### A search of crystals of space group R3m for a prescribed band gap

Among 14 crystals of space group R3m, we seek a crystal whose band gap equals 0.997 eV to within 0.100 eV. Candidates are calculated one after the other with PBEsol, using VASP 6.6.1.

The formation energy of each candidate is known from earlier calculations and is listed in the following table.

```json
[
  {"candidate": "CaMg2P2O8", "formation energy (eV/atom)": -2.6600},
  {"candidate": "HfGeO3", "formation energy (eV/atom)": -2.5938},
  {"candidate": "Al3In4As4P3", "formation energy (eV/atom)": -0.3019},
  {"candidate": "NbSi3C4", "formation energy (eV/atom)": -0.0445},
  {"candidate": "Fe2AsI", "formation energy (eV/atom)": 0.1665},
  {"candidate": "Tl4TeC2S", "formation energy (eV/atom)": 0.8556},
  {"candidate": "Rb2Li2AsBr", "formation energy (eV/atom)": -0.6844},
  {"candidate": "MgZnSe2", "formation energy (eV/atom)": -0.9216},
  {"candidate": "Al2GaInBN5", "formation energy (eV/atom)": -0.6894},
  {"candidate": "Hf6TaC4N3", "formation energy (eV/atom)": -1.3340},
  {"candidate": "CaAsCN", "formation energy (eV/atom)": -0.2611},
  {"candidate": "Y2Al2GaN5", "formation energy (eV/atom)": -1.1257},
  {"candidate": "YAlN2", "formation energy (eV/atom)": -1.2757},
  {"candidate": "KNbO3", "formation energy (eV/atom)": -2.6461}
]
```

In earlier results for crystals of space group R3m, the formation energy and the band gap mostly move in opposite directions, a higher formation energy corresponding to a smaller band gap. This trend directs the search.

The search begins with Rb2Li2AsBr. Its band gap is 0.241 eV. The result falls short of the target. The next candidate is therefore YAlN2, whose formation energy is lower at −1.2757 eV/atom. Its result is 1.805 eV. By a linear estimate, the target corresponds to a formation energy of about −0.9702 eV/atom. The candidate nearest to this, MgZnSe2 at −0.9216 eV/atom, yields 1.567 eV. Too high a result calls for a higher formation energy. The candidate Al2GaInBN5, at −0.6894 eV/atom, gives 1.058 eV. The crystal sought has thereby been found, after four runs in total.